Our aim is a crystal with a band gap of 5.041 eV, within 0.200 eV, among 11 crystals of four elements. We calculate candidates one after the other with HSEsol in VASP. We relax the crystal structures with r2SCAN before these calculations. Each candidate comes with a known mean atomic mass, listed below.

```
candidate   structure  mean atomic mass (u)
Rb2KAsF6        Fm-3m                 39.89
Sr2NiWO6         I4/m                 51.38
KHf2BiO6        I-42m                 70.11
Ta2NbVO10          Pm                 47.55
Ba2ScTaO6       Fm-3m                 59.66
KScHf2O6         Amm2                 53.70
LiGeBO4           I-4                 22.05
TaNb3As2P2       Pmm2                 83.93
Rb2AgSbCl6      Fm-3m                 61.33
SrCaSn2Se6       Imm2                 83.89
Sr2NiWO6        Fm-3m                 51.38
```

For crystals of four elements, earlier results show that the band gap mostly falls as the mean atomic mass rises, with a higher mean atomic mass giving a smaller band gap. This steers the search.

Our first calculation, for KHf2BiO6, yields a band gap of 3.459 eV. To bring the value up, we take KScHf2O6, a crystal with a lower mean atomic mass of 53.70 u. The result is 5.094 eV. The result identifies this crystal as the one sought, which completes the search.